# Tuning NaLi5P2 (P3m1) to a chosen minimum direct gap by varying the biaxial strain in the (0001) plane

For NaLi5P2 (P3m1), we look for the biaxial strain in the (0001) plane at which the minimum direct gap comes to 1.444 eV within 0.010 eV. All runs use LDA and are done in PySCF. All calculations start from structures relaxed earlier with PBEsol. Runs can be done at -2, -1, 0, +1 and +2 %, but not at any setting in between or beyond.

Our starting point is -1 %, which gives 1.552 eV. We are above the target, and with only one run we cannot say which way to go. Trying +1 % gives 1.685 eV. Drawing a straight line through the last two points puts the target near -2.6 %, so we run at -2 %, the closest setting available, and get 1.442 eV. This result is close enough, so no further runs are needed.

The table below lists every run described above, in the order in which they were made.

```
strain (%)  minimum direct gap (eV)
-1                            1.552
1                             1.685
-2                            1.442
```